The question addressed here is which biaxial strain in the (0001) plane yields a volume per atom of 13.6 Å³ for NaCNO (R3m), within 0.1 Å³. It is answered by r2SCAN calculations in VASP 6.6.1. The set of settings for which runs are possible is limited to -1, 0, +1 and +2 %.

A first run at 0 % gives 13.8 Å³.

Because stretching a crystal usually gives it more volume, and the current value is too high, the search was moved to −1 %. There, 13.6 Å³ was obtained.

The target value, 13.6 Å³, is thus reached within the tolerance, and the search was stopped.